# Adjusting biaxial strain in the (001) plane to reach a target strain normal to the plane in HfSiSn2O8 (Pmmm)

At which biaxial strain in the (001) plane does HfSiSn2O8 (Pmmm) have a strain normal to the plane of 0.340 %, to within 0.080 %? Calculations with SevenNet-0 in SevenNet are used to answer this. Runs are possible only at the following settings: -2, -1, +1 and +2 %.

At +2 %, the first result is −0.725 %. Our value at this stage is too low, and a crystal that is stretched in a plane usually gets thinner across it. The next setting is therefore −1 %, with a result of 0.385 %. That is close enough to 0.340 %, and the search stops after two runs.